Which of the crystals of space group R-3m has the wanted elastic constant C11

Problem: which of the 11 crystals of space group R-3m has an elastic constant C11 of 512.9 GPa, to within 20.0 GPa? The elastic constant C11 is calculated with LDA in GPAW 26.7.0, one candidate at a time. From earlier calculations, the volumes per atom of the candidates are as follows.

```
candidate  volume per atom (Å³)
ScInN2                     11.5
Ba2PI                      37.7
KYO2                       15.1
SiGe                       20.9
Si3Ge                      20.3
Si3C                       14.6
ScAlN2                      9.5
ScGaN2                     10.1
LiAlTe2                    23.0
CsBiS2                     28.7
KYS2                       24.0
```

Earlier results for crystals of space group R-3m show that those with a larger volume per atom mostly have a lower elastic constant C11. This guides the choice.

The first candidate is SiGe. Its elastic constant C11 comes out at 171.4 GPa. The result is too low, so a crystal with a smaller volume per atom comes next: ScAlN2, with a volume per atom of 9.5 Å³. It gives 504.8 GPa. That matches the target within the tolerance, and the search is complete after two runs.